At which biaxial strain in the (0001) plane does the mean nearest-neighbour distance of GeSn (R3m) come to 2.620 Å, within 0.001 Å? I tried to answer this with MACE-MPA-0 calculations in MACE. I could only run the calculations at -1.6, -0.8, 0, +0.8 and +1.6 %, so the answer has to come from those settings.

I started at 0 % and got 2.613 Å. So far the value was too low. It is well established that stretching a crystal usually moves its atoms apart, so the next setting to try was +1.6 %, and it gave 2.626 Å. Drawing a straight line through the last two results, I expect the target near +0.86 %. I ran the closest available setting, +0.8 %, and got 2.620 Å. Since this is within the tolerance, there was no need for another run.